Calculations with LDA in SIESTA 5.4.2 are used to identify which of 13 crystals that contain indium reaches a band gap of 1.23 eV, within 0.10 eV. The candidates are treated one at a time. The geometries were not optimised in these calculations but taken from an earlier relaxation with PBEsol.

The mean atomic mass is already known for each candidate and is listed in the following table.

| candidate | mean atomic mass (u) |
|---|---|
| ScGa2InO6 (P-3m1) | 39.5 |
| AlIn3O6 (R3) | 46.7 |
| Y2AlInN4 (P3m1) | 47.0 |
| InBSbN (R3m) | 65.3 |
| AlIn3Cu4O8 (P2/m) | 47.1 |
| InFe3Ir4 (Pmmm) | 131.4 |
| AlIn3Pt2 (Cmmm) | 126.9 |
| AlGa2InO6 (R3) | 37.7 |
| MnInNiAu (P-43m) | 106.4 |
| Sc3Al2InN6 (Cm) | 32.3 |
| InAgSeS (R3m) | 83.4 |
| Sc3InO6 (R3) | 34.6 |
| InBP2 (P3m1) | 46.9 |

Previous results for crystals that contain indium reveal that the mean atomic mass and the band gap tend to move in opposite directions, those with a higher mean atomic mass mostly having a smaller band gap. This helps to narrow the search.

Calculated first, ScGa2InO6 has a band gap of 2.05 eV. Too high, then. Moving to a higher mean atomic mass leads to InBSbN (65.3 u), for which the calculation returns 0.00 eV. Linear estimation gives a mean atomic mass of about 49.8 u for the target. Among the candidates left, AlIn3Cu4O8 lies nearest at 47.1 u, and its result is 0.59 eV. The last result lies below the target, which points to a crystal with a lower mean atomic mass. AlIn3O6, at 46.7 u, produces 1.68 eV. The last result lies above the target, which points to a crystal with a higher mean atomic mass. Y2AlInN4, at 47.0 u, produces 1.23 eV. The result identifies this crystal as the one sought, which concludes the search.